We determine the biaxial strain in the (11-20) plane at which the mean nearest-neighbour distance of GaN (wurtzite) reaches 1.976 Å within 0.001 Å, using PBEsol calculations in SIESTA 5.4.2. The accessible settings are limited to 0, +1.2, +2.4 and +3.6 %.

At 0 %, the initial calculation yields 1.954 Å. Physical reasoning sets the next step: stretching a crystal usually moves its atoms apart. As the value is too low, the search continues at +2.4 % and obtains 1.968 Å.

A straight line through the last two runs reaches the target near +3.8 %. The nearest available setting, +3.6 %, gives 1.976 Å. The result agrees with the target of 1.976 Å within the tolerance, and the search is complete.